Which of 13 crystals that contain oxygen has a band gap of 3.4 eV, within 0.2 eV? The band gap is calculated for one candidate at a time, with PBEsol+D3(BJ) in GPAW 26.7.0. The calculations use structures that had previously been relaxed with r2SCAN+D3(BJ).

The mean atomic mass is already known for each candidate and is listed below.

| candidate | structure | mean atomic mass (u) |
|---|---|---|
| Bi2Te2O | P4/nmm | 137.83 |
| Al2CdSnO6 | P-3m1 | 38.11 |
| Cu2GeSnO6 | Pmm2 | 41.44 |
| CuH4Cl2O2 | Pmna | 18.94 |
| CuGeO3 | Pmma | 36.83 |
| CuSiO3 | Pmma | 27.93 |
| As3H5O10 | P-1 | 21.66 |
| LiHO | P4/nmm | 7.98 |
| Te2H3C4NO | P-1 | 30.57 |
| TeH2O4 | P2_12_12_1 | 27.66 |
| H2SO3 | P1 | 13.68 |
| SbAsO4 | P2_1/m | 43.45 |
| CdSn5O6 | Pm | 66.83 |

For crystals that contain oxygen, earlier results indicate that a higher mean atomic mass mostly goes with a smaller band gap, and the choice of candidates is guided by this.

The search opens with Bi2Te2O. Its band gap is 0.4 eV. The result falls short of the target. The next candidate therefore has a lower mean atomic mass: SbAsO4 (43.45 u), which gives 3.3 eV. This agrees with the target of 3.4 eV within the tolerance, which identifies the crystal sought after two runs.